We are looking for a minimum direct gap of 2.799 eV, within 0.100 eV, among 15 crystals of space group P1. The minimum direct gap is calculated for one crystal at a time, with PBE in GPAW 26.7.0. Keep in mind that the geometries come from an earlier relaxation with PBEsol.

Each candidate's mean atomic mass is known in advance and listed here.

```
candidate       mean atomic mass (u)
Si2Bi3PO14                     46.90
HfSiSnO6                       46.81
ScAlGa4In2Se12                 76.41
Zn4Si2GeSnN8                   38.82
Mg4HfSi2SnN8                   35.17
Al12BiSb2As3P6                 49.45
AlGaIn2Te6                    109.19
AlGaIn2S6                      51.87
Al5InAs3P3                     47.28
Cd4Si2GeSnN8                   50.58
Si2As3PO14                     26.79
Si10Ge5Pb                      53.20
BPO4                           17.63
Te4Se5                        100.58
ZnBe2Cd3Te6                    98.85
```

For crystals of space group P1, earlier results show the mean atomic mass and the minimum direct gap mostly moving in opposite directions, so a higher mean atomic mass suggests a smaller minimum direct gap. That guides our choice.

The first candidate is ZnBe2Cd3Te6. Its minimum direct gap comes out as 1.450 eV. This is too low, so a crystal with a lower mean atomic mass is chosen next: ScAlGa4In2Se12, with a mean atomic mass of 76.41 u. It gives 0.888 eV. This time the rule of thumb failed: ScAlGa4In2Se12 took us further from the target. The mean atomic mass alone does not decide the outcome. Since the result is too low, Zn4Si2GeSnN8 comes next. Its mean atomic mass of 38.82 u is lower. The calculation gives 1.937 eV. Being below the target, the result points to a lower mean atomic mass. For Si2As3PO14 (mean atomic mass 26.79 u), the calculation gave 2.792 eV. This crystal fits the target, and the search is done.